A target elastic constant C44 of 72.21 GPa, with a tolerance of 1.00 GPa, is set for La2SO2 (P-3m1). The required pressure is located by calculations with PBEsol in VASP. Runs are possible only at the following settings: 0, 4, 8 and 16 GPa.

The first run, at 0 GPa, gives 64.48 GPa.

The first run was made at one end of the available settings, and its value was too low. Only settings on one side remain, so 8 GPa was run next. It gave 79.38 GPa.

A linear estimate from the last two runs places the target at about 4.2 GPa. The run is made at 4 GPa, the nearest available setting, and gives 72.43 GPa.

This is within the tolerance, and the search ends after three runs.